In this exercise, the effective hole mass of 12 crystals of space group R3m is calculated one at a time with PBEsol in VASP 6.6.1 until one comes within 0.050 mₑ of 0.309 mₑ.

Before starting, look at the band gap of the candidates, which earlier calculations provide:

\begin{tabular}{lr}
\hline
candidate & band gap (eV) \\
\hline
Al4SbAs3 & 0.564 \\
Zn3Hg2S5 & 0.306 \\
GePbTeSe & 0.398 \\
YGe3H3O6 & 1.965 \\
AlB4P4N & 0.963 \\
LaSbO3 & 3.432 \\
Ga3InN4 & 0.554 \\
Y2AlInN4 & 0.937 \\
Zn4Cd3Se3S4 & 0.679 \\
Cd3Cu2P10 & 0.850 \\
AlIn4AsP4 & 0.503 \\
ZnInPS & 0.701 \\
\hline
\end{tabular}

Among crystals of space group R3m, earlier results show that a larger band gap mostly goes with a larger effective hole mass. We use this to choose the next candidate.

1. The first candidate is ZnInPS, with an effective hole mass of 0.205 mₑ.
2. Too low. A larger band gap is needed, so Y2AlInN4 (0.937 eV) is next, giving 0.613 mₑ.
3. Since the result is too high, we pick a crystal with a smaller band gap, namely Cd3Cu2P10 (0.850 eV), and get 0.312 mₑ.

That is close enough to 0.309 mₑ: Cd3Cu2P10 gives 0.312 mₑ, and three runs were needed.